Biaxial strain in the (100) plane required for a target mean nearest-neighbour distance in Zn2CdHgS4 (Cm)

The aim is to find the biaxial strain in the (100) plane at which Zn2CdHgS4 (Cm) has a mean nearest-neighbour distance of 2.3500 Å, to within 0.0010 Å. Calculations were performed with PBEsol using VASP. The search is restricted to the computed settings, namely -3, -2, -1 and 0 %.

At −2 %, the initial calculation yields 2.3576 Å.

As stretching a crystal usually moves its atoms apart, and the value obtained so far was too high, the search continued with −3 %. The result was 2.3498 Å.

The search is complete. The setting −3 % gives 2.3498 Å, within the tolerance.